Finding a chosen band gap among crystals of space group Pm that contain nitrogen

Which of 13 crystals of space group Pm that contain nitrogen has a band gap of 1.75 eV, within 0.09 eV? The band gap is calculated for one candidate at a time. The calculations use optB86b-vdW in VASP. A separate method was used for the structures. They were relaxed with r2SCAN first.

The table below shows the known mean atomic mass of each candidate.

\begin{tabular}{lr}
\hline
candidate & mean atomic mass (u) \\
\hline
Si3GeSn2N8 & 36.2 \\
Al3InPN3 & 33.6 \\
AlIn3N4 & 53.4 \\
Si2SnN4 & 33.0 \\
Hf2CN & 95.7 \\
Ga3AlN4 & 36.5 \\
Y3AlN4 & 43.7 \\
SiGe3Sn2N8 & 42.5 \\
SiGeSnN4 & 39.4 \\
Nb2CN & 53.0 \\
Al3InSbN3 & 44.9 \\
TiMoCN & 42.5 \\
Sc3AlN4 & 27.2 \\
\hline
\end{tabular}

Earlier results cover crystals of space group Pm that contain nitrogen. In them, the band gap is mostly smaller where the mean atomic mass is higher. This helps decide which candidate to try. The search begins with Ga3AlN4. The band gap is 2.45 eV. That is too high. So the next crystal should have a higher mean atomic mass. The choice is Al3InSbN3, with a mean atomic mass of 44.9 u. It gives 0.00 eV. A linear estimate from the last two results gives a mean atomic mass of about 38.9 u. SiGeSnN4 is nearest among those left. Its mean atomic mass is 39.4 u, and it gives 1.80 eV. The search ends here. This crystal is the one sought.